Locating the strain along [111] under uniaxial stress at which FeO (rock salt) reaches a set Fermi velocity

Question: at which strain along [111] under uniaxial stress does the Fermi velocity of FeO (rock salt) reach 3.23 ×10⁵ m/s, within 0.01 ×10⁵ m/s? We answer it with calculations using r2SCAN in VASP. All structures were first relaxed with PBEsol. The calculations here then started from them. The available settings are 0, +1.5, +3 and +4.5 %. There are no runs at any other setting.

We start at 0 %. That gives 3.31 ×10⁵ m/s. Too high at an extreme setting means the search can only move one way. The next run uses +3 % and returns 3.13 ×10⁵ m/s. On a straight line through the last two results, the target sits at about +1.3 %. At +1.5 %, the nearest setting, we get 3.23 ×10⁵ m/s. That is close enough to 3.23 ×10⁵ m/s, within the tolerance, so the search ends after three runs.